Finding the strain along [0001] under uniaxial stress that gives Si3GeC4 (P3m1) a chosen transverse strain

In this search, the setting that changes is the strain along [0001] under uniaxial stress, and the goal is a transverse strain of 0.073 % for Si3GeC4 (P3m1), within 0.010 %. All runs use PET-OMat-S+D3(BJ) in UPET 0.3.1. Only the following settings can be computed: -1.5, -0.75, +0.75 and +1.5 %.

The search opens at +1.5 %, with a result of −0.125 %. The value so far is too low. Since a crystal that is stretched in one direction usually shrinks across it, the next setting to try is −0.75 %, on the side this points to. It gives 0.078 %.

With 0.078 % at −0.75 %, the 0.073 % target is met after two runs. If we interpolate between the runs, the setting for exactly 0.073 % comes out at about −0.695 %.